The task is to find the biaxial strain in the (001) plane at which InBP2 (P-4m2) has a volume per atom of 18.2 Å³, to within 0.1 Å³. The calculations use PBEsol in GPAW. The runs were limited to 0, +1.5, +3 and +4.5 %, and any answer has to be chosen from among these settings.

At 0 %, the starting point, the result is 17.5 Å³. Because stretching a crystal usually gives it more volume, a result that is too low tells us which side to search on. The next run uses +1.5 % and gives 17.9 Å³. From the last two runs, a linear estimate places the target at roughly +2.6 %. The next run is at +3 %, the closest available setting, and yields 18.2 Å³. This is within the tolerance, so the search ends here.